For AlNi2As (Pmc2_1), the biaxial strain in the (010) plane required for a mean nearest-neighbour distance of 2.3435 Å within 0.0007 Å is located by successive PET-OMat-S runs in UPET 0.3.1. Calculations are available only at the following settings: -3, -2, -1 and 0 %.

At 0 %, the initial calculation yields 2.3582 Å. It is known that stretching a crystal usually moves its atoms apart. As the value so far is too high, the search moves to −2 %, which gives 2.3471 Å. Taking the last two results as linear gives about −2.6 % for the target. The nearest available setting is −3 %, with 2.3434 Å. Result: −3 %, giving 2.3434 Å (target 2.3435 Å). Total: three runs.